Using PBEsol in VASP, the work function is calculated for one candidate after another, in order to find which of 13 films with (100) faces reaches 4.3 eV within 0.1 eV.

Earlier calculations provide the mean nearest-neighbour distance for every candidate, as shown below.

| candidate | crystal structure | film | mean nearest-neighbour distance (Å) |
|---|---|---|---|
| CoNi4(100) | C2/m | 7.1 Å | 2.3897 |
| HfWO4(100) | Cmmm | 13.5 Å | 1.9678 |
| InPd2Sb(100) | Pmn2_1 | 5.9 Å | 2.6333 |
| In3Bi2Sb(100) | – | 8 Å, Bi at the surface | 3.0670 |
| InSb(100) | Imm2 | 14.0 Å | 2.9935 |
| NiCu6(100) | C2/m | 4.1 Å | 2.4315 |
| ZrCuSn2(100) | P4/nmm | 6.2 Å | 2.7789 |
| MnGaNi2(100) | I4/mmm | 7.5 Å | 2.4422 |
| Sc3In2N5(100) | C2/m | 13.8 Å | 2.1776 |
| LiLaSb2(100) | P4/nmm | 4.3 Å | 2.7990 |
| WMoSi2Ge2(100) | – | 8 Å, Ge at the surface | 2.6013 |
| CaFe2AsP(100) | I4mm | 3.9 Å | 2.3345 |
| AlFe2B2(100) | Cmmm | 5.8 Å | 1.9682 |

The choice is guided by earlier results for films with (100) faces: where the mean nearest-neighbour distance is larger, the work function mostly takes a smaller value.

The first candidate is CoNi4(100), whose work function comes out as 4.9 eV.

The value is too high. Taking InSb(100) next, whose mean nearest-neighbour distance is 2.9935 Å and thus larger, gives 4.1 eV.

A straight line through the last two results puts the target at a mean nearest-neighbour distance of about 2.8426 Å. Of the crystals left, LiLaSb2(100) comes nearest, with 2.7990 Å. It gives 3.9 eV.

For LiLaSb2(100), the result moved in the wrong direction, which shows that the mean nearest-neighbour distance is not the sole guide. The search is continued. As the value falls short of the target, the next candidate should have a smaller mean nearest-neighbour distance. This is MnGaNi2(100), at 2.4422 Å, which gives 4.6 eV.

The last two results, joined by a straight line, point to a mean nearest-neighbour distance of about 2.5951 Å. The nearest candidate left is WMoSi2Ge2(100) (2.6013 Å), which gives 4.5 eV.

To lower the result, the search moves to a larger mean nearest-neighbour distance: ZrCuSn2(100), with 2.7789 Å, gives 4.3 eV.

The search is thus complete: this crystal meets the requirement within the tolerance.